In this exercise, the change in volume per atom of 12 point defects in crystals that contain phosphorus is calculated one candidate at a time, using PBE in GPAW, until one comes within 0.2 % of 4.6 %. The following table gives the distance to the site's neighbours for each candidate, as found in earlier calculations.

```
candidate	crystal structure	defect	mean distance to neighbours (Å)
TaP	WC type	12.5% Te, −1.2% biaxial strain in the (0001) plane	2.673
AlIn7As6P2	Pm	16.7% Ge	2.670
Cs2Na2PBr	P4mm	12.5% Pb	2.758
TaNb2P3	C2	8.33% Mo	2.514
AlIn5P6	Pm	Hg-doped, cell of 24 atoms	2.561
B6P	R-3m	Si-doped, cell of 28 atoms	1.970
Al4SbAsP2	P-42m	Se-doped, cell of 32 atoms	2.589
AlCuGe2P4	I-4	Si-doped, cell of 32 atoms	2.292
Li2ZnCdP2	R3m	25% Bi	2.994
TaNb3P4	Cm	W-doped, cell of 24 atoms	2.512
BaNaP6	Cm	Ta-doped, cell of 32 atoms	2.539
LiHgP	R3m	25% Se, +3% biaxial strain in the (111) plane	2.827
```

To guide the choice, we rely on earlier results for point defects in crystals that contain phosphorus: where the distance to the site's neighbours is larger, the change in volume per atom is mostly larger as well.

The first candidate is Se-doped Al4SbAsP2, whose change in volume per atom comes out at 0.7 %.

The value lies below the target, and the next choice is therefore Li2ZnCdP2 with 25% Bi, with a larger distance to the site's neighbours of 2.994 Å. Its result is 4.5 %.

This is the crystal we were looking for, so the search stops here.